Calculations with PBE (VASP) were run on one candidate after the other to find which of 16 crystals of space group F-43m that contain oxygen has a volume per atom of 23.36 Å³, with a tolerance of 0.50 Å³. Below, the candidates are listed together with their mean atomic mass, which is known beforehand.

\begin{tabular}{lr}
\hline
candidate & mean atomic mass (u) \\
\hline
SrVAlO4 & 33 \\
Si5O & 26 \\
KRu4O & 77 \\
HfO2 & 70 \\
In5O & 98 \\
NaSrYWO6 & 48 \\
KBaLaWO6 & 60 \\
LuHf4O & 151 \\
TbSbO4 & 57 \\
Nb5O & 80 \\
NbPO4 & 31 \\
Zn5O & 57 \\
Au2ReO4 & 92 \\
TaPbO4 & 75 \\
MgSnO4 & 35 \\
TiPbO4 & 53 \\
\hline
\end{tabular}

For crystals of space group F-43m that contain oxygen, earlier results indicate that the volume per atom is mostly larger where the mean atomic mass is higher. This relation was used to choose candidates. Calculation starts with TbSbO4, which gives 12.46 Å³. Since the value falls short, a candidate with a higher mean atomic mass comes next. That is LuHf4O (151 u), which gives 23.42 Å³. This crystal is therefore the one sought, and the search ends here.